### Screening crystals of space group Pm by minimum optical phonon frequency

There are 8 crystals of space group Pm to choose from. We want one whose minimum optical phonon frequency is 35 cm⁻¹, to within 3 cm⁻¹. The minimum optical phonon frequency is calculated for each candidate in turn, with UPET at the PET-OMAD-S+D3(BJ) level.

For each candidate, the bulk modulus is known from earlier calculations. The table lists these values.

| candidate | bulk modulus (GPa) |
|---|---|
| Si7PbC8 | 200.8 |
| AlInBiP | 56.2 |
| ScAlGa2N4 | 177.5 |
| SiGePbN4 | 145.8 |
| TiSiGeN4 | 108.7 |
| Cd2Hg2Te3S | 48.7 |
| MgZn2CdTe4 | 46.8 |
| BiSb3Te4Se2 | 47.0 |

We pick candidates using earlier results for crystals of space group Pm. In that group, bulk moduli and minimum optical phonon frequencies mostly rise together.

We start with Cd2Hg2Te3S. The result is 14 cm⁻¹.

This is too low. So we pick a crystal with a higher bulk modulus: AlInBiP, at 56.2 GPa. It gives 21 cm⁻¹.

Since the value is too low, we look for a higher bulk modulus. TiSiGeN4 has 108.7 GPa. It gives 98 cm⁻¹.

After three runs, the search ends without a match. The results point to a bulk modulus between 56.2 GPa and 108.7 GPa for the wanted crystal. No candidate left to try has a bulk modulus in that window. The nearest value came from AlInBiP, with 21 cm⁻¹.